This entry determines, by PET-OMat-S calculations in UPET 0.3.1, the pressure at which TaBi2SbO10 (P4mm) attains a mean nearest-neighbour distance of 1.9498 Å within 0.0010 Å. Calculations can be done at 0, 1.5, 3 and 4.5 GPa and at no other settings.

The run at 0 GPa comes first and gives 1.9744 Å. Because pressure usually brings the atoms closer together, a value that is too high tells me which side to search. I choose 1.5 GPa and obtain 1.9653 Å.

The linear estimate through the last two points is 4.1 GPa. Taking the nearest available setting, 4.5 GPa, I obtain 1.9502 Å. This result lies close enough to 1.9498 Å, and the search ends after three runs.